### Search over biaxial strain in the (001) plane for a target volume per atom in Co2NiPtSi4 (Pm)

The aim is to determine the biaxial strain in the (001) plane for which Co2NiPtSi4 (Pm) attains a volume per atom of 12.404 Å³, within a tolerance of 0.020 Å³. The calculations are carried out in VASP with PBEsol. Calculations are available only at the following settings: -3, -2, -1 and 0 %.

The initial setting is −3 %, and the corresponding result is 11.994 Å³.

So far the result is too low. It is known that stretching a crystal usually gives it more volume. The search therefore moves to −2 %, which yields 12.124 Å³.

Linear estimation from the two latest results suggests a setting of about +0.2 %. The nearest one available, 0 %, returns 12.395 Å³.

At 0 % the result, 12.395 Å³, lies within the tolerance of the target, and the search ends after three runs.